# Finding the biaxial strain in the (001) plane at which KNiF3 (cubic perovskite) reaches a target density

The task is to tune the biaxial strain in the (001) plane for KNiF3 (cubic perovskite) until its density is 3.91 g/cm³, give or take 0.01 g/cm³. Each run is an r2SCAN calculation in VASP. The available settings are -0.75, 0, +0.75 and +1.5 %. No other values can be run.

We start at -0.75 %. The result is 4.03 g/cm³. We try 0 % next, because the value is too high and stretching a crystal usually lowers its density. The run gives 3.99 g/cm³.

The last two runs define a straight line. It meets the target at roughly +1.50 %. At +1.5 %, the nearest setting, we get 3.91 g/cm³. This is within the tolerance. The search ends after three runs.